We want to find the biaxial strain in the (001) plane at which the strain normal to the plane of Si4SnC5 (Imm2) reaches -0.441 %, within 0.090 %. We answer this with calculations using GFN1-xTB in tblite 0.8.0. Only the following settings are possible for the runs: -1, -0.5, +0.5 and +1 %.

The first run is at -1 %. It gives 0.912 %. The value so far is too high. We know that a crystal that is stretched in a plane usually gets thinner across it. So the next run used +0.5 %. It gave -0.454 %. This is within the tolerance, and the search is finished. An interpolation between the runs puts the exact value of -0.441 % at about +0.486 %.